## SrTiO3 (cubic perovskite): solving for the biaxial strain in the (001) plane at a wanted volume per atom

Target: volume per atom of SrTiO3 (cubic perovskite) equal to 11.758 Å³ within 0.040 Å³, varying biaxial strain in the (001) plane. Method MACE-MPA-0, code MACE 0.3.16. Only -4.5, -3, -1.5 and 0 % can be run, and nothing in between.

At 0 % the result is 12.264 Å³. Current result: too high. Stretching a crystal usually gives it more volume, so the correction points one way, and −3 % is the next run. It gives 11.785 Å³. The target was 11.758 Å³, and this result is within the tolerance, which ends the search.